The question is at which biaxial strain in the (0001) plane the volume per atom of MgTe (wurtzite) reaches 34.88 Å³, within 0.04 Å³. Calculations with PBE in Quantum ESPRESSO answer it. Calculations are available only at -1, -0.5, 0, +0.5 and +1 %.

The first run is at 0 %. It gives 34.48 Å³.

The current value is too low. From physics, stretching a crystal usually gives it more volume. The search therefore moves to +0.5 %. This run gives 34.68 Å³.

A straight line through the last two runs reaches the target at about +1.00 %. The nearest available setting is +1 %. It gives 34.88 Å³.

This is within the tolerance of the target. The search stops here.